### Setting biaxial strain in the (0001) plane to reach a chosen density in AlP (wurtzite)

At which biaxial strain in the (0001) plane does the density of AlP (wurtzite) reach 2.38 g/cm³, within 0.01 g/cm³? This is determined here through PBEsol calculations in VASP. Results can be obtained at -1, 0, +1 and +2 %. Intermediate or additional settings are not available.

Starting at +2 %, the value obtained is 2.28 g/cm³. At this stage the result is too low. It is known that stretching a crystal usually lowers its density. The search therefore moves to 0 %, where the value is 2.35 g/cm³. A linear estimate from the last two results places the target near -0.9 %. At -1 %, the closest setting available, the value is 2.39 g/cm³. With this result inside the tolerance, the search stops.